The aim of this series is to determine at which pressure the lattice parameter c of Ge7Pb (P3m1) reaches 13.4733 Å, within 0.0100 Å. Calculations with PET-OMAD-S in UPET are used to answer this. Only the settings 0, 1, 2, 3 and 4 GPa are open to calculation in the present work.

The initial run was made at 0 GPa and produced 13.6699 Å. It is established that pressure usually shortens the lattice parameters. Given that the value so far is too high, the next setting to examine is 1 GPa, and its result is 13.5981 Å. A linear estimate from the last two results places the target at about 2.7 GPa. The run was made at 3 GPa, the closest setting available, and yielded 13.4717 Å. The tolerance is met, and the search is accordingly closed.